For Ba2CdTeS6 (I4/m), the aim is a lattice parameter a of 6.7242 Å within 0.0070 Å. The pressure is varied, and each setting is calculated with MACE-MPA-0 in MACE 0.3.16. We were able to run the calculations at 0, 1.5, 3 and 4.5 GPa, and at no other settings.

The initial setting is 0 GPa, and it gives 6.7768 Å. Because pressure usually shortens the lattice parameters, a result that is too high tells us which side of the range to try next. We therefore choose 1.5 GPa and obtain 6.7235 Å. The result is close enough to the target of 6.7242 Å, and the search stops after two runs.